Aim: among 15 crystals that contain germanium, find one with a minimum direct gap of 1.37 eV, within 0.10 eV. Candidates are calculated one by one with LDA in SIESTA. Before these calculations, each structure was relaxed with PBE. Candidates with their known mean atomic mass:

```
candidate,mean atomic mass (u)
ZrSi2GeO8 (P2/m),29.0
ZrGeO4 (I4_1/a),38.0
MgGe2PbN4 (Cm),54.1
ZrHfGe2O8 (I-4m2),45.2
SiGeO4 (F-43m),27.5
Hf2SiGeO8 (Pmmm),48.8
ScTaGe2O8 (I-4),41.6
Cs2GePbI6 (P4/mmm),130.7
Si2GeO6 (C2),25.0
SiGe (Cm),50.4
Cs2GePbCl6 (P4/mmm),75.8
Si5GeN8 (Pm),23.2
MgGeN2 (Pna2_1),31.2
Si3Ge (Imm2),39.2
GeC (wurtzite),42.3
```

Earlier results for crystals that contain germanium show that a higher mean atomic mass mostly goes with a smaller minimum direct gap. This guides the choice of the next candidate.

The first candidate, ScTaGe2O8, gives 3.30 eV. Since the value is above the target, Cs2GePbCl6 follows, with its higher mean atomic mass of 75.8 u. It gives 1.28 eV. This crystal meets the target within tolerance, found after two runs. End of search.